**Candidates among crystals that contain antimony for a wanted Debye temperature**

The question was which of these 11 crystals that contain antimony has a Debye temperature of 556.73 K, give or take 10.00 K. I ran the candidates one by one with PBEsol in the unnamed plane-wave code. Earlier calculations give the volume per atom for each candidate:

| candidate | volume per atom (Å³) |
|---|---|
| GaInSb2 (P3m1) | 31.554 |
| Nb3Sb (Pm-3n) | 17.951 |
| Pb2BiSb3S6O6 (P1) | 19.109 |
| Al4GeSb2Te (I-42m) | 27.880 |
| Mn2Sb2O7 (Fd-3m) | 11.182 |
| Al2InSb2As (Cm) | 28.516 |
| B5SbAsP3 (R3m) | 13.152 |
| BaSr3Sb2O (I4mm) | 30.948 |
| Ga5Sb4As (R3m) | 27.358 |
| Al2GaInSb4 (P3m1) | 30.314 |
| CaMg2Sb2 (P-3m1) | 27.760 |

For crystals that contain antimony, earlier results show a clear trend. A larger volume per atom usually means a lower Debye temperature. So I picked candidates with that in mind. The first candidate was Pb2BiSb3S6O6. Its Debye temperature came out at 246.09 K. That falls short. A crystal with a smaller volume per atom should help, so I ran Mn2Sb2O7, whose volume per atom is 11.182 Å³. It gave 554.22 K. This one fits, so I stopped here.